# Screening crystals of space group P3m1 that contain nitrogen by maximum zone-centre phonon frequency without LO shift

One at a time, 12 crystals of space group P3m1 that contain nitrogen are calculated with PBE in the unnamed code until one shows a maximum zone-centre phonon frequency without LO shift of 1105.14 cm⁻¹, within 8.00 cm⁻¹. The table below summarises the volume per atom of the candidates, known from earlier calculations.

<table>
<tr><th>candidate</th><th>volume per atom (Å³)</th></tr>
<tr><td>Al2GaInN4</td><td>12.2</td></tr>
<tr><td>AlBPN</td><td>11.6</td></tr>
<tr><td>NbMoN2</td><td>10.5</td></tr>
<tr><td>AlInSbN</td><td>22.2</td></tr>
<tr><td>ScAl3Ga2N6</td><td>11.7</td></tr>
<tr><td>ScGa2N3</td><td>12.7</td></tr>
<tr><td>YGa5N6</td><td>12.8</td></tr>
<tr><td>ScBN2</td><td>10.1</td></tr>
<tr><td>AlSbAsN</td><td>21.2</td></tr>
<tr><td>Sc2GaN3</td><td>13.6</td></tr>
<tr><td>MgGeN2</td><td>12.3</td></tr>
<tr><td>Al2GaN3</td><td>11.0</td></tr>
</table>

For crystals of space group P3m1 that contain nitrogen, earlier results indicate that the maximum zone-centre phonon frequency without LO shift is mostly lower where the volume per atom is larger. The search uses this as a guide.

To begin with, AlSbAsN is calculated and yields 634.61 cm⁻¹. With the result below the target, ScBN2 is chosen for its smaller volume per atom of 10.1 Å³. It gives 1103.39 cm⁻¹. After two runs, ScBN2 gives 1103.39 cm⁻¹ and meets the target.